## Crystals of three elements: a search on minimum direct gap

Which of 15 crystals of three elements gives a minimum direct gap of 1.24 eV? We accept results within 0.08 eV. Calculations use r2SCAN in the unnamed plane-wave code, one candidate at a time. All calculations start from structures relaxed with r2SCAN+rVV10. Known values of mean atomic mass for the candidates:

```
candidate        mean atomic mass (u)
Ge2SeS (Pm)                      64.1
HfPtS4 (C2/m)                    83.6
GeBi2Se4 (R3m)                  115.2
W3MoO8 (P-6m2)                   64.6
InB3N4 (Imm2)                    25.4
Sc2Te2Se (R-3m)                  84.8
Mo2Te3Se (P3m1)                 108.9
MgSn3O4 (P4mm)                   55.6
GeSn3O4 (P4mm)                   61.6
AlBN2 (Pmm2)                     16.5
ZnSn3O4 (P4mm)                   60.7
GePS3 (Pc)                       40.0
Mo2Te3S (Cm)                    101.1
Ga2BrN (P-6m2)                   58.3
Bi4Te3S3 (C2/m)                 131.5
```

Earlier results for crystals of three elements show a trend. Those with a higher mean atomic mass mostly have a smaller minimum direct gap. We use this to guide the choice. The first candidate is MgSn3O4. Its minimum direct gap comes out as 2.00 eV. Above target. The next choice is Sc2Te2Se, with a higher mean atomic mass of 84.8 u. Its result is 1.29 eV. This is the crystal the search was after. It took two runs to find it.